## Tuning the maximum zone-centre phonon frequency without LO shift of SnC (zinc blende) by biaxial strain in the (001) plane

At which biaxial strain in the (001) plane does SnC (zinc blende) reach a maximum zone-centre phonon frequency without LO shift of 544.06 cm⁻¹, within 2.00 cm⁻¹? We answer this with PBEsol calculations in VASP. The available settings are -1.5, 0, +1.5 and +3 %, and runs are limited to these.

The first run, at -1.5 %, gives 568.96 cm⁻¹. Since the opening run used a limiting setting and its value was too high, only one side is left to try. Running 0 % next gives 552.28 cm⁻¹. Going further in the same direction, +1.5 % returns 543.57 cm⁻¹. That is close enough to the target of 544.06 cm⁻¹, and the search stops here. By interpolation, the setting for exactly 544.06 cm⁻¹ is about +1.42 %.